MgSiN2 (I-42d) and thickness of a film with (110) faces: a step-by-step search for a wanted mean nearest-neighbour distance

Suppose we want the mean nearest-neighbour distance of MgSiN2 (I-42d) to be 1.766 Å, within 0.002 Å. At which thickness of a film with (110) faces does this happen? We find out through calculations with PBEsol, run in Quantum ESPRESSO. Only 4.9, 8.1, 11.4 and 14.7 Å are available as settings for the runs, and any answer must be chosen from among them.

To get started, we calculate at 14.7 Å and obtain 1.813 Å. Since the first run sat at the edge of the available settings and its value was too high, all remaining candidates lie on one side. Of these, 11.4 Å comes next, and it gives 1.805 Å.

That step helped, though not enough. Going further, to 8.1 Å, we get 1.792 Å. The value moved toward the target without reaching it, so we take a further step to 4.9 Å. The result is 1.767 Å. That result is close enough to the target, 1.766 Å, and the search ends after four runs.

For reference, here are all of these runs again, in the order they were made.

```
thickness (Å)  mean nearest-neighbour distance (Å)
14.7                                         1.813
11.4                                         1.805
8.1                                          1.792
4.9                                          1.767
```